**Target mean nearest-neighbour distance for ZnTe (zinc blende): search over share of Zn replaced by Hg**

The search looks for the share of Zn replaced by Hg that brings the mean nearest-neighbour distance of ZnTe (zinc blende) to 2.7215 Å within 0.0100 Å, using PBEsol calculations in Quantum ESPRESSO 7.5. The available settings are 0, 25, 50, 75 and 100 %. Runs at other settings are not possible.

At 0 %, the first calculation gives 2.6287 Å. The value from the first run, made at an end of the range, is too low. The settings left all lie on one side. The next run uses 50 % and yields 2.6884 Å. A straight line through the last two runs reaches the target at about 78 %. The nearest available setting, 75 %, gives 2.7154 Å. The tolerance is met, which completes the search after three runs.